The aim is to identify, among 10 crystals of space group C2/m that contain copper, a crystal with a minimum optical phonon frequency of 125.56 cm⁻¹ within 2.00 cm⁻¹, calculating the minimum optical phonon frequency of one candidate after another with EAM in LAMMPS. The following table gives, for each candidate, the volume per atom obtained in earlier calculations.

| candidate | volume per atom (Å³) |
|---|---|
| Al3Cu4 | 12.81 |
| AlCu5 | 12.11 |
| CoCu3 | 11.65 |
| NiCu6 | 11.75 |
| CoNi2Cu | 11.17 |
| CoCu5 | 11.71 |
| Al2Cu2Pt | 13.81 |
| Al2CuAg2 | 15.94 |
| Co2Ni3Cu | 11.12 |
| CuAgPd2 | 14.67 |

Earlier results for crystals of space group C2/m that contain copper point to a tendency for the minimum optical phonon frequency to be lower when the volume per atom is larger, and the search makes use of this.

The first candidate is AlCu5, with a calculated minimum optical phonon frequency of 93.65 cm⁻¹.

The value is too low, which points to a smaller volume per atom. The next choice, Co2Ni3Cu at 11.12 Å³, yields 160.29 cm⁻¹.

The last two results, taken on a straight line, point to a volume per atom of about 11.64 Å³, so CoCu3 is chosen, whose volume per atom of 11.65 Å³ is closest among those left. It gives 112.68 cm⁻¹.

As the result is too low, the search moves to a smaller volume per atom and takes CoNi2Cu (11.17 Å³), which comes out at 134.43 cm⁻¹.

After four runs, the closest result remains that of CoNi2Cu, at 134.43 cm⁻¹. The search rule and the values obtained so far indicate that the wanted crystal has a volume per atom between 11.17 Å³ and 11.65 Å³, and as no untried candidate lies in that range, the search ends without a match.